The target is a bulk modulus of 157.79 GPa, within 3.00 GPa, among 12 crystals of space group Cm that contain phosphorus. Calculations with GFN1-xTB in tblite were done for one candidate at a time. The following table shows the volume per atom of each candidate, which was obtained in earlier calculations.

| candidate | volume per atom (Å³) |
|---|---|
| Al8SbP7 | 21.781 |
| Al7Ga2As6P3 | 21.830 |
| Al2Ga4As5P | 22.983 |
| B4SbAsP2 | 13.317 |
| Al6GaInAs2P6 | 22.090 |
| Al7InAs3P5 | 22.031 |
| AlGa6InAs6P2 | 23.442 |
| Al4Ga2AsP5 | 21.799 |
| Al2Ga2InAsP4 | 22.614 |
| AlGa3InAs3P2 | 23.217 |
| B4AsP3 | 12.264 |
| Al3Ga2As2P3 | 22.040 |

The choice of candidates was guided by earlier results for crystals of space group Cm that contain phosphorus, in which a larger volume per atom is mostly accompanied by a lower bulk modulus.

For the first candidate, Al7Ga2As6P3, the bulk modulus is 67.55 GPa.

As this is too low, a crystal with a smaller volume per atom was needed, and B4AsP3, at 12.264 Å³, gives 159.35 GPa.

The result is within the tolerance of the target, which means this is the crystal being looked for. The search took two runs.